### Finding the pressure at which TaNbN2 (P2/m) has the lattice parameter b we want

Here is the question. At which pressure does the lattice parameter b of TaNbN2 (P2/m) reach 3.066 Å, within 0.002 Å? We answer it with LDA calculations in VASP. There are runs at 0, 3, 6 and 12 GPa. Those are the only settings we can use.

The first run is at 0 GPa. It gives 3.083 Å. Right now we are too high. From physics, pressure usually shortens the lattice parameters. So the next run should use 3 GPa. That run gives 3.073 Å. The last two runs define a straight line. That line reaches the target around 5.1 GPa. So we go to 6 GPa, which gives 3.066 Å. That result falls inside the tolerance. The search ends here, with three runs in total.